**Selection among crystals of space group R-3 by minimum direct gap**

The aim is to identify, among 12 crystals of space group R-3, a crystal whose minimum direct gap is 2.338 eV within 0.200 eV. Candidates are calculated sequentially with LAK, using VASP 6.6.1. The crystal structures had been relaxed beforehand with PBE.

The table below gives the known mean atomic mass of every candidate.

| candidate | mean atomic mass (u) |
|---|---|
| TaCd2BiO6 | 71 |
| MgSiO3 | 20 |
| Li8HfO6 | 22 |
| In2O3 | 56 |
| Li8PbO6 | 24 |
| TlSbO3 | 75 |
| GaInO3 | 47 |
| Hf8O13 | 78 |
| AgSbO3 | 56 |
| TaAg2SbO6 | 61 |
| La2ZnNiO6 | 50 |
| RbAsF6 | 34 |

The selection relies on a trend seen in earlier results for crystals of space group R-3: a higher mean atomic mass mostly accompanies a smaller minimum direct gap. Starting with MgSiO3, the calculated minimum direct gap is 7.035 eV. The result is too high. The next candidate therefore has a higher mean atomic mass: TaCd2BiO6, at 71 u, which gives 2.527 eV. The result agrees with the target of 2.338 eV within the tolerance, and this crystal is therefore the one that was sought.